Using UPET 0.3.1 and PET-MAD-S 1.6, we look for the share of Se replaced by S at which the calculated density of Zn3Be2Te3Se2 (R3m) equals 5.160 g/cm³, allowing a deviation of 0.020 g/cm³. For this task, the runs have been set up at 0, 25, 50, 75 and 100 % and at no other settings.

As a starting point we take 75 %, and the result is 4.968 g/cm³. The value lies below the target. Since one run does not show the direction, we try 100 % next, which gives 4.859 g/cm³.

A linear estimate from the last two runs puts the target at roughly 31 %. The nearest setting available is 25 %, which gives 5.155 g/cm³. This meets the target of 5.160 g/cm³ within the tolerance, and the search is complete.